The biaxial strain in the (0001) plane needed for a target density in MoS2 (P6_3/mmc)

Goal: find the biaxial strain in the (0001) plane that brings the density of MoS2 (P6_3/mmc) to 5.087 g/cm³, give or take 0.006 g/cm³. Method: PBE+D3(BJ), code: VASP 6.6.1. The setup allows runs at -0.5, 0, +0.5 and +1 % and at nothing in between.

The first run, at 0 %, gives 5.132 g/cm³.

The current result is too high. It helps to recall that stretching a crystal usually lowers its density. Following that, we moved to +0.5 %, with a result of 5.089 g/cm³.

The result lies within the tolerance, and we stop the search at this point.